We wanted to find the biaxial strain in the (0001) plane at which GaIn3Sb2P2 (R3m) had a maximum zone-centre phonon frequency without LO shift of 332.76 cm⁻¹, give or take 0.40 cm⁻¹. For that we ran r2SCAN in the unnamed plane-wave code. Only the settings 0, +1.2, +2.4 and +3.6 % are admissible for the calculations.

We started at 0 % and got 340.68 cm⁻¹. That first run, at the outermost setting, gave a value that was too high. Nothing lay past it, so we went the other way to +1.2 %, and the result was 337.60 cm⁻¹.

From the last two runs, a linear estimate gave about +3.1 %. We could not run exactly there, so we took +3.6 % and got 332.57 cm⁻¹. That fell inside the tolerance, and we were done after three runs.